The task is to find the biaxial strain in the (001) plane for which the volume per atom of CoNiSi2 (Pmn2_1) equals 11.48 Å³, allowing 0.02 Å³. Runs are done with LDA in SIESTA. Only -1, 0, +1 and +2 % can be run, and nothing else is available.

The first calculation, at 0 %, comes out at 11.37 Å³. +2 % next, because the value is too low and stretching a crystal usually gives it more volume. Result: 11.62 Å³. The last two runs, joined by a straight line, meet the target at roughly +0.9 %. Using +1 %, the nearest available, gives 11.49 Å³. This is close enough to 11.48 Å³, so the search ends here, after three runs.